Target: a maximum zone-centre phonon frequency without LO shift of 501.79 cm⁻¹ for Si2Ge (Imm2), within 0.60 cm⁻¹. Setting: pressure. Method: LDA in CP2K. Runs can be done only at 0, 0.5, 1 and 2 GPa, and at no other settings.

First up is 0 GPa, giving 489.46 cm⁻¹. Run one used an extreme setting, and its value was too low. That leaves settings on one side only, and 0.5 GPa comes next, giving 492.60 cm⁻¹. By a linear estimate from the last two points, the target sits at about 1.96 GPa. The run at 2 GPa, the closest available, gives 501.73 cm⁻¹. That falls within tolerance, which finishes the search in three runs.